This memo sets out a search for the biaxial strain in the (001) plane giving La4Ni3O8 (I4/mmm) a maximum atomic spin moment of 0.53 μB within 0.01 μB, using revPBE calculations in SIESTA 5.4.2. Relaxed structures from PBE served as the starting point for these calculations. For this study, calculations are possible at -1, 0, +1 and +2 % and at no other setting.

A first calculation at +1 % yields 0.62 μB. The value is above the target. With only one point the direction is unknown, so we tried +2 %, which gives 0.65 μB.

Wrong direction: the next run was therefore at 0 %, on the opposite side, and gives 0.55 μB. That was in the right direction but short of the target. Going further, to -1 %, gives 0.52 μB. The value falls within tolerance, which concludes the search after four runs.